The aim is to find, among 10 crystals of space group P-43m, one with a bulk modulus of 38.8 GPa within 4.0 GPa. Candidates are calculated one at a time with PBEsol in VASP 6.6.1. For each candidate, previous calculations provide the mean nearest-neighbour distance, as shown below.

```
candidate,mean nearest-neighbour distance (Å)
ZnHg3Se4,2.53
Cu4Br3Cl,2.34
K7NaS4,3.11
Li4Mg3ZnAs4,2.62
Mn4Se3S,2.44
Na3CaYS4,2.68
Sc3GaN4,2.03
Si3Bi4,2.72
Li4Zn4Sb3P,2.57
B4SbAs3,2.11
```

For crystals of space group P-43m, previous results indicate that the bulk modulus is mostly lower where the mean nearest-neighbour distance is larger. Candidates are chosen accordingly. The calculation for Cu4Br3Cl, the first candidate, gives a bulk modulus of 56.1 GPa. The result exceeds the target, so the search turns to a larger mean nearest-neighbour distance. With Mn4Se3S, whose mean nearest-neighbour distance is 2.44 Å, the value is 36.8 GPa. This matches the target of 38.8 GPa within the tolerance, so the search is complete.